# Screening crystals that contain tellurium for a set volume per atom

Using PBEsol in VASP, we calculate the volume per atom of 13 crystals that contain tellurium, one at a time, until we find one at 29.338 Å³ within 0.500 Å³. We already know the mean atomic mass of all candidates, as the following table shows.

| candidate | structure | mean atomic mass (u) |
|---|---|---|
| GaInTe2 | R-3m | 109.94 |
| CaGa2Te4 | Cccm | 98.56 |
| Sn3Te2Se | P-3m1 | 115.05 |
| SnPb2Te2S | P-3m1 | 136.73 |
| Sr2TiVTe6 | P-3m1 | 103.96 |
| Ba3PbTe4 | Pm-3m | 141.20 |
| CdHg4Te5 | I-4m2 | 155.28 |
| TiSn3Te2Se2S4 | C2/m | 78.78 |
| Pb2TeS | Fmmm | 143.51 |
| Sn3TeSe2 | I4/mmm | 106.95 |
| Cd4Te2SeS | Pmm2 | 101.98 |
| LiLaTe2O8 | I-4 | 44.09 |
| MoTeS | F-43m | 85.20 |

Among crystals that contain tellurium, a higher mean atomic mass usually goes with a larger volume per atom, according to earlier results. This helps us decide which candidate to try next.

1. We begin with MoTeS, which gives 21.736 Å³.
2. The result is below the target. We therefore move to a higher mean atomic mass and try Sn3Te2Se (115.05 u), which gives 29.414 Å³.

This is the crystal we were looking for.